Here is our question. At which pressure does the mean nearest-neighbour distance of Ba2TiSnO6 (Fm-3m) reach 2.159 Å, within 0.002 Å? We answer it with optB88-vdW calculations in SIESTA. Keep in mind that only a few settings are available. They are 0, 2, 4, 6 and 8 GPa.

Let us start with 4 GPa. The result is 2.168 Å. The current value is too high. Here the physics helps, since pressure usually brings the atoms closer together. The next setting is therefore 6 GPa. It gives 2.160 Å. This is within the tolerance. So the search stops here.